**Selecting among films that contain calcium by ionisation energy**

Among 11 films that contain calcium, we seek one with an ionisation energy of 5.155 eV, allowing a deviation of 0.200 eV. Each candidate is calculated separately with PBEsol, using GPAW 26.7.0.

The table below shows the band gap of every candidate, as known from earlier calculations.

| candidate | crystal structure | film | band gap (eV) |
|---|---|---|---|
| Ca2Si2As3Br3(010) | Cm | 4.1 Å | 1.56 |
| CaMg2Sb2(0001) | P-3m1 | 7.5 Å | 1.46 |
| CaLi4MgSi2(11-20) | R3m | 4.5 Å | 0.16 |
| CaMgO4(001) | P2_1/c | 7.8 Å | 3.03 |
| CaZnF4(001) | I4_1/a | 8.2 Å | 5.05 |
| Ca6Pb4S5F10(11-20) | – | 10 Å, Pb at the surface | 2.24 |
| Ca3H2I4(100) | I4/mmm | 4.5 Å | 2.47 |
| CaCdS2O8(010) | Amm2 | 3.5 Å | 3.21 |
| SrCaH4(010) | Pmc2_1 | 20.8 Å | 2.77 |
| CaHfO2F2(11-20) | R3m | 3.7 Å | 4.32 |
| CaMgSi(001) | Pnma | 8.2 Å | 0.21 |

Since earlier results for films that contain calcium show that those with a larger band gap mostly also have a higher ionisation energy, the band gap served as a guide in choosing the next candidate. The first candidate is CaZnF4(001), which gives 8.262 eV. That result is too high, so the next candidate is a crystal with a smaller band gap: Ca6Pb4S5F10(11-20), whose band gap is 2.24 eV. It gives 5.046 eV. That result matches the target of 5.155 eV, so this crystal is the one that was sought.